At which share of Cs replaced by K does Cs (bcc) reach a density of states near the Fermi level of 0.905 states/eV per atom, to within 0.020 states/eV per atom? This is settled by r2SCAN calculations run in GPAW 26.7.0. Only 0, 25, 50, 75 and 100 % are available as settings for the runs.

The search starts at 0 %, which gives 1.162 states/eV per atom. With the starting run at the edge of the range and its value too high, all remaining candidates lie on one side. Result for 50 %: 0.909 states/eV per atom. That is within tolerance, so the search stops here.